Which of 15 crystals that contain bismuth has a mean nearest-neighbour distance of 3.09 Å, within 0.04 Å? The mean nearest-neighbour distance is calculated with r2SCAN+rVV10 in VASP 6.6.1, one candidate at a time. The table lists the mean atomic mass of each candidate, which is already known:

\begin{tabular}{lrr}
\hline
candidate & structure & mean atomic mass (u) \\
\hline
GeBi3SbTe7 & P3m1 & 143 \\
Ba2TaBiO6 & Pmm2 & 76 \\
Bi2S3 & Pnma & 103 \\
ScBi & rock salt & 127 \\
BiSbS3 & R3m & 85 \\
BiSBr & Pnma & 107 \\
TaBiC2 & P6\_3mc & 103 \\
Cd3Bi2S2Cl8 & C2/m & 74 \\
GeBi4Te6S & P-3m1 & 142 \\
Bi2Se3 & Pnma & 131 \\
InBiSb & P6\_3/mmc & 149 \\
NaBiS2 & P4/mmm & 74 \\
Sr2TaBiO6 & Pmm2 & 66 \\
BiSeI & Pnma & 138 \\
AlPd3Bi2Cl2 & I-4m2 & 104 \\
\hline
\end{tabular}

The choice is guided by earlier results. For crystals that contain bismuth, a higher mean atomic mass mostly means a larger mean nearest-neighbour distance.

First comes Cd3Bi2S2Cl8. The calculated mean nearest-neighbour distance is 2.60 Å.

Too low. Next comes BiSBr, whose mean atomic mass is higher at 107 u. Its result is 2.75 Å.

Since the result is too low, the next choice is Bi2Se3, with a higher mean atomic mass of 131 u. The calculation gives 2.79 Å.

This is too low. The next candidate should have a higher mean atomic mass. InBiSb, at 149 u, gives 3.17 Å.

A linear estimate from the last two results points to a mean atomic mass of about 145 u. The closest candidate left is GeBi3SbTe7, with 143 u. Its result is 3.04 Å.

The search ends without a match. The results so far and the search rule place the wanted mean atomic mass between 143 u and 149 u. None of the untried candidates falls in that range. The closest result was 3.04 Å, for GeBi3SbTe7.